**Search for the strain along [010] under uniaxial stress that gives SrSnO3 (Imma) a target minimum direct gap**

The question is at which strain along [010] under uniaxial stress the minimum direct gap of SrSnO3 (Imma) reaches 3.813 eV, within 0.010 eV. Calculations with DD-PBE0 in VASP 6.6.1 answer it. The geometries come from a prior relaxation with HSE06. No runs can be made at settings other than 0, +1.2, +2.4 and +3.6 %.

The search starts at 0 %. The result is 4.052 eV. The first run used a setting at one end of the range. Its result was too high. Only settings on one side now remain. The next run uses +1.2 %. It gives 3.970 eV. The last two results define a straight line. It meets the target near +3.5 %. The next run is at +3.6 %, the nearest available setting, and gives 3.808 eV. The target of 3.813 eV is met within the tolerance. The search stops here.